Looking for a target elastic constant C11 among crystals that contain phosphorus

Goal: among 12 crystals that contain phosphorus, find one whose elastic constant C11 is 65.01 GPa, allowing 8.00 GPa either way. We run SevenNet-0 in SevenNet 0.13.0 for one candidate at a time.

For each candidate, the formation energy is already known from earlier calculations:

```
candidate  structure  formation energy (eV/atom)
Al4SbAs2P       P3m1                       −0.42
NbP           I4_1md                       −0.96
In5Sb2P3       I-4m2                       −0.14
Al2AsP          P3m1                       −0.57
AlGaInP3        P3m1                       −0.41
Y2Si3P4O3    P-42_1m                       −1.49
Zr10Al3P3      P-62m                       −0.75
ZrIrP2        P4/nmm                       −0.91
In6AsP5           R3                       −0.21
GaIn2As2P       P3m1                       −0.26
YPbPS         P4/mmm                       −1.05
CoNiP2         P-3m1                       −0.52
```

Earlier results for crystals that contain phosphorus show that those with a higher formation energy mostly have a lower elastic constant C11. We use that to pick the next candidate.

First up is Al4SbAs2P, with an elastic constant C11 of 102.92 GPa. To bring the value down, we choose a crystal with a higher formation energy, namely In6AsP5 (−0.21 eV/atom). The result is 95.23 GPa. Too high, so the next candidate should have a higher formation energy. We take In5Sb2P3 (−0.14 eV/atom) and get 63.20 GPa. This is close enough to the target of 65.01 GPa, so the search ends with this crystal after three runs.